At which biaxial strain in the (10-10) plane does the volume per atom of Y2Sc3N5 (R-3m) reach 12.01 Å³, within 0.02 Å³? Calculations with PBEsol in VASP 6.6.1 answer this. Only the values -2.25, -1.5, -0.75 and 0 % can be sampled in the calculations.

At 0 %, the first run gives 12.41 Å³. The value so far is too high. We know that stretching a crystal usually gives it more volume. The next run therefore used -0.75 %. It gave 12.28 Å³. The last two runs, joined by a straight line, point to about -2.31 %. At -2.25 %, the nearest available setting, the result is 12.01 Å³. The result is within the tolerance, so the search stops. In total we made three runs.